Among 13 crystals that contain silver, one with an electronic permittivity of 6.250, within 0.100, is sought. Each candidate gets its own r2SCAN calculation in the unnamed code. Earlier calculations give the minimum direct gap of every candidate:

```
candidate	minimum direct gap (eV)
AlAgTe2 (I-42d)	1.69
LiAgCl2 (Pmn2_1)	2.87
AgI (zinc blende)	1.82
AlAgS2 (P6_3/mmc)	2.26
TaNbAg2O6 (R-3)	1.98
Y2ScAg3O6 (C2/m)	2.79
LiTa2AgO6 (R3)	2.81
AlAgSiS4 (I-4)	3.52
InAgS2 (R-3m)	0.43
AgCSN (R3m)	3.01
K2Ag2GeSe4 (Fddd)	1.56
LaAgO2 (P6_3/mmc)	3.38
VAg3O4 (C2/c)	1.48
```

In crystals that contain silver, minimum direct gap is a useful guide, since earlier results mostly pair a larger minimum direct gap with a lower electronic permittivity.

Y2ScAg3O6 is calculated first and gives 4.859. That is below the target, so the next candidate should have a smaller minimum direct gap: AgI, whose minimum direct gap is 1.82 eV. It gives 4.634. Against the rule of thumb, AgI moved the result away from the target. So the minimum direct gap is not the only factor. Searching on. To raise the result, the next crystal has a smaller minimum direct gap: InAgS2, at 0.43 eV. Its calculation gives 6.265. That meets the target of 6.250: InAgS2 gives 6.265.